The aim is the pressure at which TlBiS2 (R-3m) has a density of 7.506 g/cm³, to within 0.010 g/cm³. Calculations use r2SCAN in GPAW. Runs are restricted to 0, 0.5, 1, 1.5 and 2 GPa, and the search is confined to these settings.

A first run at 0 GPa yields 7.282 g/cm³. It is known that pressure raises the density. Because the current value is too low, the next run used 0.5 GPa and obtained 7.360 g/cm³. A linear estimate puts the target at roughly 1.44 GPa, so the next run is at 1.5 GPa, the closest setting. It gives 7.508 g/cm³. That result is within the tolerance, and the search stops after three runs.

The table below lists every run described above, in the order in which they were made.

| pressure (GPa) | density (g/cm³) |
|---|---|
| 0 | 7.282 |
| 0.5 | 7.360 |
| 1.5 | 7.508 |